Using MACE-MPA-0 in MACE, we go through 13 crystals of space group C222 one by one, looking for a mean nearest-neighbour distance of 2.8591 Å within 0.0300 Å.

We already have the mean atomic mass for all candidates, as listed below.

\begin{tabular}{lr}
\hline
candidate & mean atomic mass (u) \\
\hline
Zr2Ni2PtRuSi4 & 70.83 \\
Nb2Co2NiPtSi4 & 66.98 \\
In4AuPdSb4 & 124.97 \\
Sn9Pb3O16 & 69.50 \\
ZrPb2O6 & 66.85 \\
Ti2WMoSi8 & 50.02 \\
AgPdSn8 & 116.40 \\
CoNiSn8 & 106.73 \\
Zn5Te2SeS2 & 72.52 \\
CoAuSn8 & 120.56 \\
HfTi2SiO8 & 35.86 \\
Si2Ge3Pb & 80.21 \\
Al8CoNiIr2 & 59.83 \\
\hline
\end{tabular}

Past results for crystals of space group C222 point the way: a higher mean atomic mass has mostly come with a larger mean nearest-neighbour distance, and the choice follows from that.

Our first calculation is for Zr2Ni2PtRuSi4 and gives 2.4440 Å. Below the target. CoNiSn8 has a higher mean atomic mass, 106.73 u, and gives 2.7014 Å. Too low a value calls for a higher mean atomic mass. The candidate In4AuPdSb4, with 124.97 u, is calculated next and gives 2.8555 Å. With that, the crystal we were after is found, after three runs.